**Lattice parameter a of Li2CuAgS2 (P-6m2) as a function of pressure**

The aim is to find the pressure at which Li2CuAgS2 (P-6m2) has a lattice parameter a of 4.043 Å to within 0.003 Å. Each run is a PBEsol calculation in GPAW 26.7.0. Calculations are available only at 0, 4, 8 and 12 GPa.

A first calculation at 0 GPa returns 4.066 Å. The current value is too high. It is known that pressure usually shortens the lattice parameters. Accordingly, 8 GPa comes next and yields 4.022 Å. A linear estimate from the last two points gives about 4.2 GPa. The closest setting available, 4 GPa, gives 4.043 Å. This meets the target within the tolerance, which ends the search.